For AlGaIn2O6 (R3), which pressure brings the change in volume per atom to −1.4 %, within 0.2 %? Each trial is a PBEsol calculation in VASP. The available settings are 2, 4, 6 and 8 GPa. There are no runs at any other setting.

The first run is at 6 GPa and gives −2.9 %. That is too low, and one run does not tell us which way to go. So a second run at 2 GPa: it gives −1.0 %. The target lies between the results at 2 GPa and 6 GPa, so next is 4 GPa, between the two. It gives −2.0 %. The results for 2 GPa and 4 GPa, two neighbouring settings, lie on either side of −1.4 %. Neither is within the tolerance. Closest is 2 GPa, at −1.0 %. Joining the two results with a straight line, the target is reached at about 2.8 GPa.